# Screening crystals that contain germanium by density

Among 15 crystals that contain germanium, we look for one with a density of 5.9 g/cm³ within 0.3 g/cm³. PBE calculations in CP2K 2026.2 handle one candidate after the other. We already know the mean atomic mass of every candidate, as the following table shows.

| candidate | mean atomic mass (u) |
|---|---|
| Ge2TeS (Pm) | 76.2 |
| Hf2Ge (I4/mcm) | 143.2 |
| TaWSi2Ge2 (C2) | 94.4 |
| HfGeSnC (R3m) | 95.5 |
| Ru2SiGe (P2_1/m) | 75.7 |
| La2Ru6SiGe3 (P-6m2) | 94.2 |
| ZnGeN2 (P3m1) | 41.5 |
| Ta5Ge3 (I4/mcm) | 140.3 |
| SiGe3O8 (R-3) | 31.2 |
| Si7Ge (P-43m) | 33.7 |
| Hf3Ge4Sn (P-43m) | 118.1 |
| Si2GeSnO8 (C2/m) | 31.3 |
| Nb3V3GaGe (R3) | 71.7 |
| TiNbGeC (R3m) | 56.4 |
| AuIrGe2 (Pmn2_1) | 133.6 |

This trend holds for crystals that contain germanium in earlier results: as the mean atomic mass gets higher, the density mostly gets higher. It guides which candidate comes next. The first candidate is AuIrGe2, with a density of 12.8 g/cm³. That is too high, so the next candidate has a lower mean atomic mass: ZnGeN2, at 41.5 u. It gives 5.7 g/cm³. The result falls within the tolerance of the target, so this crystal is the one sought, found after two runs.